This entry identifies which of 9 crystals that contain sulfur has an effective hole mass of 0.70 mₑ, within 0.02 mₑ. It calculates the effective hole mass for one candidate at a time with LAK in VASP 6.6.1. A separate method, PBE+D3(BJ), supplies the relaxed crystal structures used here. The following table gives the minimum direct gap of each candidate from earlier calculations.

| candidate | structure | minimum direct gap (eV) |
|---|---|---|
| TiSn3SeS7 | P3m1 | 0.68 |
| Hf4Se7S | Cm | 0.89 |
| Sn3Se5S | R3 | 1.31 |
| In2SeS | P-3m1 | 1.34 |
| MoSeS | R3m | 1.82 |
| HfS2 | CdI2 type | 2.39 |
| WSeS | R3m | 2.01 |
| PtSnSe2S2 | P-3m1 | 1.42 |
| Hf2SnSe3S3 | Cm | 1.43 |

For crystals that contain sulfur, earlier results link a larger minimum direct gap to a larger effective hole mass in most cases. The choice of the next candidate follows this trend.

1. Starting with In2SeS, the search obtains 0.32 mₑ.
2. The value is too low, so HfS2, with a larger minimum direct gap of 2.39 eV, comes next and gives 0.69 mₑ.

The search ends here, after two runs, with this crystal as the answer.